We looked for a crystal with an electron affinity of 3.39 eV, give or take 0.08 eV, among 14 films with (11-20) faces. Candidates were calculated one by one with HSE06@PBE in GPAW 26.7.0. For the structures, we relied on a prior relaxation with PBEsol. From earlier calculations, the candidates have the following values of band gap:

```
candidate           crystal structure                     film  band gap (eV)
CdTe(11-20)                  wurtzite                   13.8 Å          2.074
Al2InP3(11-20)                   P3m1                    4.0 Å          2.861
MgZnCd2S4(11-20)                 P3m1                    6.0 Å          3.396
AlGa2N3(11-20)                   P3m1                    4.7 Å          2.573
MgCdS2(11-20)                       –    8 Å, S at the surface          3.396
K3Na2Bi5S10(11-20)                  –  10 Å, Na at the surface          1.732
LiInAsCl(11-20)                   R3m                    4.2 Å          2.915
Ga3AsP2(11-20)                   P3m1                    7.8 Å          1.769
MgO2(11-20)                      R-3m                    4.8 Å          3.673
Al2AsP(11-20)                     R3m                   11.8 Å          1.755
Sn3Te2Se(11-20)                 P-3m1                    8.7 Å          0.810
Mg3TeSeS(11-20)                  P3m1                   10.6 Å          2.942
MgBeO2(11-20)                    P3m1                    4.5 Å          4.921
SrCdF4(11-20)                    R-3m                    4.0 Å          6.513
```

Since earlier results for films with (11-20) faces show a larger band gap mostly going with a smaller electron affinity, the search follows that pattern when choosing candidates. The search begins with LiInAsCl(11-20), at 2.95 eV. That is too low, so next comes a crystal with a smaller band gap: Ga3AsP2(11-20), at 1.769 eV. It gives 3.86 eV. Going by a linear estimate through the last two results, the target needs a band gap of about 2.361 eV. Next is AlGa2N3(11-20), closest at 2.573 eV, which gives 3.76 eV. The result is above the target, so the next candidate should have a larger band gap. Al2InP3(11-20), with 2.861 eV, comes out at 3.43 eV. So this is the crystal we were looking for.